Which biaxial strain in the (010) plane gives Li2AlGaO4 (C2/m) the wanted minimum direct gap

The target is a minimum direct gap of 4.835 eV for Li2AlGaO4 (C2/m), with a tolerance of 0.030 eV. The setting varied is biaxial strain in the (010) plane. Each run is a PBEsol calculation in VASP. Runs are available only at -3, -1.5, 0, +1.5 and +3 %.

The search starts at -3 %. The result there is 5.151 eV.

The search began at the end of the range. That first value was too high. So the remaining settings all lie on one side. Next comes -1.5 %, which gives 5.101 eV.

Not far enough yet. The next setting is +1.5 %, further in the same direction. It gives 4.825 eV.

This lies close enough to the target of 4.835 eV. The search stops after three runs.

Interpolation between the runs puts an exact value of 4.835 eV at about +1.39 %.